Calculations with LDA in VASP were used to determine the share of Fe replaced by Mn at which the formation energy of TiNbFe4 (P6_3mc) reaches -0.375 eV/atom, within 0.005 eV/atom. No settings other than 0, 12.5, 50, 75 and 100 % were considered in the calculations.

The first run, at 12.5 %, gives -0.357 eV/atom.

This is too high, and the direction cannot be told from one run, so a second run is made at 0 %, giving -0.373 eV/atom. The deviation from the target is within the tolerance. The search was therefore closed.